### Finding the strain along [001] under uniaxial stress that gives Cd3Pd (Cu3Au type) a chosen uniaxial stress

We want the uniaxial stress of Cd3Pd (Cu3Au type) to equal −0.3 GPa, within 0.1 GPa. The setting we vary is the strain along [001] under uniaxial stress. Each run is a PET-OMAD-S calculation in UPET 0.3.1. Keep in mind that only a few settings are available. They are -3, -1.5, +1.5 and +3 %.

The first run is at −3 %. It gives −0.7 GPa.

The current value is too low. Here the physics helps, since more stretching needs more tensile stress. The next setting is therefore −1.5 %. It gives −0.3 GPa.

This result is within the tolerance. No more runs are needed.